# Finding the biaxial strain in the (001) plane that gives AlGa3AsP3 (Cm) its desired volume per atom

The aim here is to find the biaxial strain in the (001) plane at which AlGa3AsP3 (Cm) attains a volume per atom of 20.93 Å³, to within 0.05 Å³. The answer comes from calculations with PET-OMat-S+D3(BJ), run in UPET 0.3.1. Within this study, a crystal can be computed at 0, +1, +2 and +3 % only.

A first calculation at +3 % yields 21.59 Å³. It is well established that stretching a crystal usually gives it more volume. As the current result was too high, the setting +1 % was the sensible next choice, and it returned 21.08 Å³. On a linear estimate from the last two runs, the target lies near +0.4 %. The nearest setting on offer is 0 %, with a result of 20.82 Å³. No setting met the target. The results at 0 % and +1 %, which are neighbouring settings, bracket 20.93 Å³, yet neither lies within the tolerance. The closer of the two is 0 %, at 20.82 Å³, and a straight-line interpolation between them reaches the target near +0.4 %.